In this exercise we ask at which biaxial strain in the (001) plane the band gap of GaP (zinc blende) reaches 1.37 eV, within 0.01 eV. We answer the question with LDA calculations in ABINIT 10.8.3. Before these calculations, all structures were relaxed with a different method, PBEsol. The calculations in this exercise can only be run at the following settings: 0, +0.5, +1 and +1.5 %.

A first run at +1.5 % gives a value of 1.20 eV.

Run one took an extreme setting and fell short. Settings on one side are all that is left. Trying +0.5 % gives 1.36 eV.

The result is within the accepted tolerance, so we can stop.